We looked for the biaxial strain in the (001) plane at which AlGaO3 (C2/m) has a band gap of 5.69 eV, to within 0.01 eV, using PBE0@PBE in GPAW 26.7.0. All calculations started from structures that had been relaxed with PBEsol. The possible settings were -0.75, 0, +0.75 and +1.5 %, and runs were restricted to these.

A first run was made at 0 % and gave 5.88 eV. Too high. With only one point the direction was unclear, so we ran a second calculation at +1.5 %, which gave 5.69 eV. That result met the target of 5.69 eV, and no further runs were made.